Searching sheets that contain tellurium for a given minimum direct gap

Target: a minimum direct gap of 1.06 eV, within 0.03 eV. Candidates: 14 sheets that contain tellurium. Method: vdW-DF-cx in SIESTA, one calculation at a time.

Each candidate has a known mean nearest-neighbour distance from earlier work. The values are these:

| candidate | form | mean nearest-neighbour distance (Å) |
|---|---|---|
| ScSbTe2Se | single layer | 2.86 |
| WMoTe2S2 | single layer | 2.53 |
| GeBi2Te4 | 2 layers | 3.05 |
| InSbTe2Se | single layer | 2.92 |
| InTe | 3 layers | 2.83 |
| In4TeSeS2 | single layer | 2.61 |
| MoTeSe | 4 layers | 2.62 |
| MoTeS | single layer | 2.54 |
| GeSb2Te2Se2 | single layer | 2.88 |
| MoTe2 | 3 layers | 2.74 |
| GeSnSb4Te8 | single layer | 3.03 |
| GeSb2Te3Se | single layer | 2.94 |
| Bi2TeSe2 | turned 180°, Se over Te | 2.97 |
| SnBiSbTe4 | single layer | 3.09 |

Earlier results for sheets that contain tellurium show a trend. Those with a larger mean nearest-neighbour distance mostly have a smaller minimum direct gap. This guides the choice.

Start with GeSb2Te3Se. Result: 0.76 eV. The value falls short. The choice moves to a smaller mean nearest-neighbour distance: MoTe2, at 2.74 Å. It gives 1.04 eV. That is close enough to 1.06 eV. This crystal is the answer.